### Which biaxial strain in the (10-10) plane brings AlInO3 (R3c) to the wanted band gap?

This report tracks a search: we vary the biaxial strain in the (10-10) plane for AlInO3 (R3c) until its band gap reaches 2.877 eV within 0.006 eV, calculating with r2SCAN in VASP 6.6.1. These calculations start from structures that we relax beforehand with PBE. We restrict the search to -0.5, 0, +0.5 and +1 %, since the setup allows runs at these settings only.

We start at -0.5 % and get 2.902 eV. At the outermost setting the first run gives a value that is too high. The remaining candidates all lie on one side, and the next run, with 0 %, gives 2.889 eV. A straight line through the last two runs reaches the target at about +0.46 %. The nearest available setting is +0.5 %, and it gives 2.857 eV. The results for the neighbouring settings 0 % and +0.5 % straddle 2.877 eV, and neither is close enough. The search settles on 0 %, the closer of the two, with 2.889 eV. A linear fit between them reaches the target at about +0.19 %.

The table below lists all runs described above, in the order in which we made them.

```
strain (%),band gap (eV)
-0.5,2.902
0,2.889
0.5,2.857
```